For Pt (fcc), the aim is to locate the share of Pt replaced by Rh at which the density equals 14.86 g/cm³ within 0.40 g/cm³. The runs below were done with rev-vdW-DF2 in CP2K. For this question the available runs cover 0, 25, 50, 75 and 100 % only.

Starting at 25 %, the calculation gives 18.93 g/cm³. The value lies above the target. With only one point it is unclear in which direction to move, so the next run is at 50 %. It gives 16.82 g/cm³. A linear estimate from the last two results puts the target near 73 %, so the next run is at 75 %, the closest setting available, and gives 14.59 g/cm³. The value is close enough to the target of 14.86 g/cm³, which ends the search after three runs.